Which of 14 crystals that contain palladium has a density of 8.78 g/cm³, to within 0.20 g/cm³, is determined by calculating one candidate after another with EAM in LAMMPS.

The table below summarizes the mean atomic mass of each candidate, which does not need to be calculated.

```
candidate      structure  mean atomic mass (u)
FeCo2Pd             Pmmm                  70.0
Fe3Co10Pd           P3m1                  61.7
CoNiPdPt            Cmmm                 104.8
Co10NiPd5             Pm                  73.8
Au3Pd5            I4/mmm                 140.4
FeCo3Ni3Pd5         P31m                  78.4
Fe6CoNi2Pd2Pt         Cm                  76.6
CoNi3Pd2              C2                  74.6
Fe3Co8Pd            P2/m                  62.1
CoPd                P3m1                  82.7
NiAu2Pd           P4/mmm                 139.8
Fe2Co3Ni2Pd         Pmm2                  64.0
Co3PdPt2            P3m1                 112.2
AgPd             WC type                 107.1
```

Candidates were chosen with reference to earlier results for crystals that contain palladium, which show that a higher mean atomic mass mostly goes with a higher density. A first calculation is performed for CoNiPdPt and yields a density of 13.49 g/cm³. Since the value is too high, the search moves to a lower mean atomic mass. For Fe3Co10Pd, with 61.7 u, 8.89 g/cm³ is obtained. This is within the tolerance of the target, 8.78 g/cm³, and this crystal is therefore identified as the one sought. The search ended after two runs.